**Finding the strain along [001] under uniaxial stress that gives Ba2S3 (I4_1md) the wanted maximum zone-centre phonon frequency without LO shift**

This memo records a search for the strain along [001] under uniaxial stress at which Ba2S3 (I4_1md) reaches a maximum zone-centre phonon frequency without LO shift of 467 cm⁻¹, give or take 1 cm⁻¹. All runs use PBEsol in VASP 6.6.1. I can run the calculation at 0, +1.5, +3 and +4.5 % and at no other setting.

A first calculation at 0 % yields 478 cm⁻¹. The first run was at the end of the setting range, and its value was too high. With only one direction left, I moved to +3 %, which gave 471 cm⁻¹. The straight line through the last two results meets the target at about +4.7 %. At +4.5 %, the closest setting, the result is 467 cm⁻¹. This is close enough to the target of 467 cm⁻¹, and the search ends after three runs.